Which of 14 crystals that contain lanthanum has an elastic constant C33 of 367 GPa, within 10 GPa? The elastic constant C33 is calculated for one candidate at a time, with MACE-MPA-0+D3(BJ) in MACE.

The mean nearest-neighbour distance of every candidate is known from earlier calculations. Here they are.

```
candidate,structure,mean nearest-neighbour distance (Å)
La2GeI2,R-3m,3.1521
La2TiPbO6,R-3,2.1090
La2Ag2Ge3O10,I4/mmm,2.0022
LaIO,P4/nmm,2.7365
LaTaSiGeO8,I-4m2,1.7940
CsLaTe2,R-3m,3.3792
LaSc2BiO6,R3,2.1429
LaYGeI2,R3m,3.0615
NaLaTe2,R-3m,3.2067
KLaSn2O6,P4/mmm,2.1943
NaLaTi2O6,P4/mmm,2.0871
LaAl2BiO6,P-3m1,1.9653
La2SnPbO6,R-3,2.1938
La2ZnSiO6,P4/mmm,1.9950
```

A rule from earlier results applies to crystals that contain lanthanum. Those with a larger mean nearest-neighbour distance mostly have a lower elastic constant C33. So the mean nearest-neighbour distance guides the choice.

We start with La2Ag2Ge3O10. The result is 170 GPa. The value is below the target. Next is LaTaSiGeO8, with a smaller mean nearest-neighbour distance of 1.7940 Å. It gives 372 GPa. This is within the tolerance. It is the crystal we were looking for.